The aim is to locate the thickness of a hydrogen-capped film with (110) faces for which the minimum direct gap of Si (diamond) comes to 0.760 eV within 0.040 eV, using LDA in Quantum ESPRESSO 7.5. These calculations start from structures that had already been relaxed with PBEsol. We can run the calculation at 3.8, 7.7, 11.5 and 15.4 Å and at no other setting.

At 7.7 Å, the first result is 1.112 eV. That is too high, and since a single run does not show which way to go, a second run was made at 3.8 Å, giving 2.043 eV. The change went the wrong way, so the next run is at 15.4 Å, on the other side. That yields 0.765 eV. That is within the tolerance of the target, so the search stops here.